### Mg2ZnO3 (P-3m1): finding the right share of Mg replaced by Cd for a target volume per atom

Goal for Mg2ZnO3 (P-3m1): find the share of Mg replaced by Cd at which its volume per atom reaches 11.48 Å³, within 0.10 Å³. We calculate this with MACE-MPA-0 in MACE. The available settings are limited to 0, 25, 50, 75 and 100 %, and the answer must be sought among these.

Starting point 25 %, result 10.45 Å³.

Below target. A second run at 50 % should show the direction. It gives 11.09 Å³.

Going by a linear estimate, about 65 %. The nearest setting is 75 %, giving 11.74 Å³.

The target of 11.48 Å³ falls between the results for 50 % and 75 %, two neighbouring settings, but neither is within the tolerance. The closest is 75 %, at 11.74 Å³. A straight line between the two results reaches 11.48 Å³ at about 65 %.